Among 11 crystals of space group P4mm, the search looks for one with a maximum zone-centre phonon frequency without LO shift of 168 cm⁻¹, within 20 cm⁻¹. Each candidate is calculated separately with LDA in CP2K.

Earlier calculations give the volume per atom of each candidate, listed below.

```
candidate	volume per atom (Å³)
Al2TlPC	18.8
MgSnO2	16.9
GaCuO2	11.6
CuSnS2	19.1
In2BiSb	28.1
ZnSnO2	16.1
Zn2HgBiP	23.1
KTi2PC	20.7
PbTiO3	12.1
Ni4Te3Se	18.6
CdSnTeSe	26.3
```

The choice of candidate follows a trend from earlier results for crystals of space group P4mm: where the volume per atom is larger, the maximum zone-centre phonon frequency without LO shift is mostly lower.

For PbTiO3, the first candidate, the result is 659 cm⁻¹.

Too high. The next candidate, Zn2HgBiP, has a larger volume per atom of 23.1 Å³ and gives 274 cm⁻¹.

The last two results define a straight line that meets the target at a volume per atom of about 26.1 Å³. The nearest remaining candidate, CdSnTeSe at 26.3 Å³, yields 132 cm⁻¹.

The search ends without a match. Based on the results so far and the rule that guided the search, the wanted crystal should have a volume per atom between 23.1 Å³ and 26.3 Å³, but none of the untried candidates falls in this range. The closest result came from CdSnTeSe, with 132 cm⁻¹.